### Search over thickness of a film with (100) faces for a target mean nearest-neighbour distance of MgZnO2 (Pmn2_1)

It is to be determined at which thickness of a film with (100) faces the mean nearest-neighbour distance of MgZnO2 (Pmn2_1) is 1.944 Å, with a tolerance of 0.001 Å. Rigid-ion Morse calculations in LAMMPS 22 Jul 2025 are used for this. Calculations can be carried out only at the following settings: 4.9, 6.5, 8.2 and 9.8 Å.

A first run was made at 6.5 Å, giving 1.933 Å. The result is too low. Since one run does not show which way to go, a second run was made at 4.9 Å, giving 1.931 Å. The next run was made on the other side, at 9.8 Å, because the last step had gone the wrong way. It gave 1.944 Å. This agrees with the target of 1.944 Å within the tolerance. The search is therefore completed, after three runs.